We look for a crystal with a transverse speed of sound of 3.490 km/s, within 0.100 km/s. There are 13 crystals that contain titanium to choose from. Each candidate is calculated on its own, with PET-OMat-S in UPET.

Earlier calculations give the volume per atom of each candidate. The table lists them.

| candidate | structure | volume per atom (Å³) |
|---|---|---|
| TiPbN2 | R-3m | 13.283 |
| Zr3Ti4N7 | Immm | 10.780 |
| Ti2Ta3C5 | C2/m | 10.852 |
| Ti2NbMoSi8 | Pmm2 | 14.483 |
| Ti2CuRh | P4mm | 14.708 |
| Hf2TiVN4 | Cmmm | 10.653 |
| HfTi3C4 | C2/m | 10.834 |
| TiMo3 | Fm-3m | 15.703 |
| TiSi2C3 | I-4m2 | 11.442 |
| Ti3Ag | Cu3Au type | 17.164 |
| Ti5MoN6 | C2/m | 9.694 |
| YTiFe4 | F-43m | 14.428 |
| LiTiFePt | F-43m | 13.316 |

For crystals that contain titanium, earlier results show that a larger volume per atom mostly goes with a lower transverse speed of sound. We use this to pick the next candidate. For Ti5MoN6, the first candidate, the transverse speed of sound is 4.861 km/s. This is too high. So we pick a crystal with a larger volume per atom: TiPbN2, with 13.283 Å³. It gives 3.019 km/s. The result is too low, so we go to a smaller volume per atom. The next candidate is TiSi2C3 (volume per atom 11.442 Å³). We get 4.558 km/s. We made three runs toward the target of 3.490 km/s. None of them found the wanted crystal. By the search rule and these results, its volume per atom should be between 11.442 Å³ and 13.283 Å³. There is no untried candidate in this range. The closest was TiPbN2, with 3.019 km/s.